Target for this search: a minimum direct gap of 1.260 eV for NaZnAs (P4/nmm), within 0.004 eV, set by choosing the biaxial strain in the (001) plane. The runs are done with HSE06@PBE in GPAW 26.7.0. As input, the calculations used structures previously relaxed with PBEsol. Runs are possible only at the following settings: 0, +0.75, +1.5 and +2.25 %.

The first run, at 0 %, gives 1.271 eV.

Starting from an end setting gave a result that is too high. The search therefore proceeds in the one direction left open, to +0.75 %, where the result is 1.261 eV.

The search is complete after two runs, since the value meets the tolerance.